The aim is to find the biaxial strain in the (0001) plane at which Ga4Tl4Se5S3 (P3m1) reaches a density of 6.158 g/cm³, to within 0.020 g/cm³. We use PET-MAD-S 1.6+D3(BJ) calculations, run in UPET 0.3.1. Calculations are only available at the following settings: -2, -1, 0, +1 and +2 %.

The starting point is 0 %, with a result of 6.254 g/cm³. So far the result is too high. We know that stretching a crystal usually lowers its density, and that points the search toward +2 %. The run with +2 % gave 6.087 g/cm³. From a straight line through the two latest points, the target should lie near +1.1 %. At +1 %, the nearest available setting, we get 6.168 g/cm³. That falls within the tolerance, which finishes the search after three runs.

For reference, here are all the runs described above, in the order we made them.

| strain (%) | density (g/cm³) |
|---|---|
| 0 | 6.254 |
| 2 | 6.087 |
| 1 | 6.168 |